## Locating a crystal with a specified minimum direct gap among films that contain zirconium

Of 13 films that contain zirconium, the aim was to identify one with a minimum direct gap of 1.78 eV, to within 0.10 eV. The minimum direct gap was obtained with LDA in SIESTA, candidate by candidate.

Before the search, the mean nearest-neighbour distance of every candidate was available from earlier work, and these values were tabulated as follows.

| candidate | crystal structure | film | mean nearest-neighbour distance (Å) |
|---|---|---|---|
| Zr3Si3N6Cl2F4(010) | – | 7 Å, Cl at the surface | 1.80 |
| SrZrO2(11-20) | R3m | 5.5 Å | 2.07 |
| Zr2HfO6(010) | – | 8 Å, Hf at the surface | 2.00 |
| ZrSiN2F2(010) | – | 7 Å, F at the surface | 1.75 |
| ZrHf3O8(010) | Cmmm | 6.9 Å | 1.97 |
| Zr2Sn3O10(110) | – | 7 Å, Zr at the surface | 1.99 |
| ZrTiO4(001) | I4_1/a | 7.8 Å | 1.87 |
| Zr3Si3Br2N6F4(010) | – | 7 Å, Br at the surface | 1.82 |
| ZrHfO4(010) | Pc | 10.1 Å | 2.04 |
| Zr2SnO6(010) | – | 8 Å, Sn at the surface | 2.02 |
| ZrO2(010) | – | 8 Å, Zr at the surface | 2.01 |
| Zr2AuIrSn2(11-20) | R3m | 4.5 Å | 2.62 |
| Zr2TiO6(010) | – | 8 Å, Ti at the surface | 1.94 |

Among films that contain zirconium, earlier results had shown that a larger mean nearest-neighbour distance was mostly accompanied by a smaller minimum direct gap. I used this to choose the next candidate. First, Zr2SnO6(010) was calculated, with a result of 1.63 eV. The value fell short of the target, and Zr2Sn3O10(110), whose mean nearest-neighbour distance of 1.99 Å was smaller, was calculated next. It gave 1.83 eV. This crystal therefore matched the target of 1.78 eV, and the search was complete after two runs.